# Searching crystals of space group P2/m for a target maximum zone-centre phonon frequency without LO shift

The aim is a maximum zone-centre phonon frequency without LO shift of 274 cm⁻¹, within 20 cm⁻¹, among 10 crystals of space group P2/m. Each candidate gets its own PET-OMat-S calculation in UPET.

The table below collects the bulk modulus of each candidate, known from previous calculations.

```
candidate   bulk modulus (GPa)
BaCaMg4Bi4               32.41
Nb6CN5                  279.60
CoPd2Pt                 169.71
Pb6Te2SeS3               46.09
NbCrMo2N4               302.12
NaCrTeS4                 33.29
Al7Co                    91.74
Cr3CoAs4                 94.60
MnNi2Pt3                184.59
HfTiNbVN4               256.87
```

For crystals of space group P2/m, past results show a higher bulk modulus usually together with a higher maximum zone-centre phonon frequency without LO shift. Candidates are picked accordingly.

Starting with BaCaMg4Bi4, the result is 236 cm⁻¹.

With the value too low, Pb6Te2SeS3 comes next for its higher bulk modulus of 46.09 GPa, and it gives 177 cm⁻¹.

The result for Pb6Te2SeS3 moved away from the target, against the rule of thumb, so bulk modulus is not all that counts. The search goes on. With the value too low, Cr3CoAs4 comes next for its higher bulk modulus of 94.60 GPa, and it gives 281 cm⁻¹.

This is the crystal we were looking for, so the search stops here.